### HfSO5 (Pnma): setting mean nearest-neighbour distance by share of S replaced by Te

HfSO5 (Pnma): the share of S replaced by Te that gives a mean nearest-neighbour distance of 1.6066 Å within 0.0100 Å is sought. Each run uses SevenNet-l3i5 in SevenNet. The grid of settings is fixed at 0, 25, 50, 75 and 100 %, so every run has to use one of these.

The first calculation, at 100 %, returns 1.8585 Å. Run one sat at the edge of the available settings and came out too high. With one side left to search, 75 % is next. Result: 1.7964 Å. The last step helped but fell short. Going on to 25 % gives 1.6683 Å. A straight line through the last two runs reaches the target near 1 %. Nearest available setting 0 % gives 1.6038 Å. This result is close enough to 1.6066 Å, and the search ends.